**Strain along [1-100] under uniaxial stress required for a given effective hole mass of SiC (R3m)**

The question is which strain along [1-100] under uniaxial stress gives SiC (R3m) an effective hole mass of 1.066 mₑ, allowing 0.010 mₑ. It is settled by GFN1-xTB calculations in tblite 0.8.0. Structural relaxation preceded these calculations and was done with PBEsol. Calculations are available only at the following settings: -1, 0, +1 and +2 %.

The search begins at 0 %, with a result of 0.926 mₑ. This is too low. A single run does not show which way to go, so a second run is made at +1 %. It gives 0.866 mₑ.

The last step went the wrong way, so the next run is on the other side, at -1 %. It gives 1.067 mₑ. That result meets the target of 1.066 mₑ within the tolerance, so no further runs are needed. For exactly 1.066 mₑ, interpolating between runs gives a setting of about -0.99 %.